I look for an ionisation energy of 8.08 eV, within 0.10 eV, among 17 films that contain silicon. The calculations are done with WC in SIESTA, one crystal at a time. The geometries used here come from an earlier relaxation with PBEsol, which is a different method.

For each candidate the band gap is already available from earlier calculations. I list them here.

| candidate | crystal structure | film | band gap (eV) |
|---|---|---|---|
| SiGe2Sn(11-20) | R3m | 6.2 Å, H-capped | 1.38 |
| MgSiO3(100) | C2/m | 5.2 Å | 2.83 |
| ZnSiO3(001) | C2/m | 11.0 Å | 3.04 |
| Si2Ge3Sn(11-20) | P3m1 | 6.1 Å, H-capped | 1.53 |
| SiGe2H(001) | – | 10 Å, H-capped, H at the surface | 0.93 |
| SiGe2F(001) | – | 10 Å, H-capped, F at the surface | 0.64 |
| SiGeO4(110) | C222_1 | 10.0 Å | 3.55 |
| LiSiNO(100) | Pca2_1 | 10.4 Å | 3.61 |
| CdSiN2(11-20) | R3m | 7.8 Å | 0.54 |
| SiC(110) | zinc blende | 7.7 Å, H-capped | 1.97 |
| SiO2(0001) | P3_221 | 5.5 Å | 3.55 |
| Si4GeSn(010) | Cm | 6.0 Å, H-capped | 1.43 |
| SiGe2Br(001) | – | 10 Å, H-capped, Br at the surface | 0.67 |
| Sc2Si2O7(110) | C2/m | 15.2 Å | 4.04 |
| Si5Ge(100) | Imm2 | 7.7 Å, H-capped | 1.11 |
| Li4SiGeO6(010) | Cm | 4.7 Å | 4.13 |
| Si3Sn(11-20) | R3m | 6.0 Å, H-capped | 1.40 |

For films that contain silicon, I know from earlier results that the ionisation energy mostly rises with the band gap. Where I need a higher ionisation energy, I pick a candidate whose band gap is larger.

For ZnSiO3(001), the first candidate, I find 7.69 eV. The value falls short, so I look for a larger band gap and pick SiGeO4(110), at 3.55 eV. Its result is 8.07 eV. The result lies within the tolerance of the target, which makes this the crystal I wanted.